**FeSi (P2_13): the pressure that gives a chosen mean nearest-neighbour distance**

Calculations with MACE-MPA-0 in MACE 0.3.16 are used to find the pressure that brings the mean nearest-neighbour distance of FeSi (P2_13) to 2.248 Å, within 0.001 Å. Calculations can be done at 0, 2, 4, 6 and 8 GPa and at no other setting.

The first run, at 0 GPa, gives 2.259 Å. It is known that pressure usually brings the atoms closer together. With the current value too high, the search continues at 4 GPa, which yields 2.252 Å. A straight line through the last two runs reaches the target at about 6.3 GPa. The nearest setting available is 6 GPa, which gives 2.248 Å. This is within the tolerance, and the search ends.